Looking through crystals of space group R3 for a set value of band gap

The question: which of 11 crystals of space group R3 has a band gap of 3.1 eV, within 0.1 eV? We calculate the band gap with PBE in CP2K, one candidate at a time. The crystal structures had been relaxed beforehand, using PBEsol.

Each candidate's mean atomic mass is known in advance, and the table lists it.

| candidate | mean atomic mass (u) |
|---|---|
| Cr3ReSi4 | 56.8 |
| AlGa2InO6 | 37.7 |
| MgZn5Se6 | 68.8 |
| YGa2InO6 | 43.9 |
| Sc3BiO6 | 44.0 |
| MgZn5Te6 | 93.1 |
| Li2BiAsO6 | 39.4 |
| MgZn5S6 | 45.3 |
| Sc2Al3In3O12 | 35.4 |
| Li2WSnTe6 | 108.2 |
| LaSc2RuO6 | 42.6 |

The choice is guided by earlier results for crystals of space group R3, in which those with a higher mean atomic mass mostly have a smaller band gap. We begin with Li2WSnTe6, which gives 0.0 eV. That is too low, so next we take a crystal with a lower mean atomic mass: MgZn5S6, whose mean atomic mass is 45.3 u. It gives 2.4 eV. Too low, so we move to a lower mean atomic mass and try Sc2Al3In3O12 (35.4 u), which gives 3.1 eV. This crystal meets the target, and we stop after three runs.